### Screening crystals that contain calcium for a target band gap

Aim: among 14 crystals that contain calcium, find one with a band gap of 2.940 eV, within 0.100 eV. Candidates are calculated one by one with PBEsol in GPAW. The formation energy of every candidate is known from earlier calculations and listed below.

| candidate | structure | formation energy (eV/atom) |
|---|---|---|
| Ca4Li2ZnCd | R-3m | -0.14 |
| SrCaSn | Pnma | -0.71 |
| Ca2P | R-3m | -0.86 |
| Ca2HfSnO6 | P4/mmm | -2.72 |
| Ca2CuCl2O2 | I4/mmm | -2.11 |
| Ca2SbI | P3m1 | -1.31 |
| BaCaMg4Sb4 | P2/m | -0.74 |
| CaMn2CdBi4 | Pmm2 | 0.02 |
| RbCaAs | P4/nmm | -0.84 |
| SrCaZr2O6 | Pmm2 | -3.31 |
| Ca2GeO4 | P6_3mc | -2.31 |
| SrCa2Te3 | C2/c | -1.66 |
| CaBe2As2 | P-3m1 | -0.63 |
| Ba2Ca2HgPd3O8 | P4/mmm | -1.62 |

Since a higher formation energy has mostly meant a smaller band gap for crystals that contain calcium in earlier results, the next candidate is picked by its formation energy. First up is BaCaMg4Sb4, at 0.679 eV. To go up, the next choice is Ca2HfSnO6, whose formation energy of -2.72 eV/atom is lower. It gives 2.869 eV. With this result the search has found its crystal, after two runs.